## Dependence of the density of HfTiSiC (Pmn2_1) on biaxial strain in the (001) plane

For HfTiSiC (Pmn2_1), the biaxial strain in the (001) plane is sought at which the density comes to 8.58 g/cm³, with a tolerance of 0.03 g/cm³. The runs are PET-OMAD-S calculations performed in UPET. Within the present scheme, calculations are possible exclusively at -2.4, -1.2, 0, +1.2 and +2.4 %.

A first calculation at 0 % gives 8.42 g/cm³.

The current value is too low. It is known that stretching a crystal usually lowers its density. The search therefore moves to −1.2 %, which yields 8.57 g/cm³.

Since this is within the tolerance, the search terminates here, having required two runs.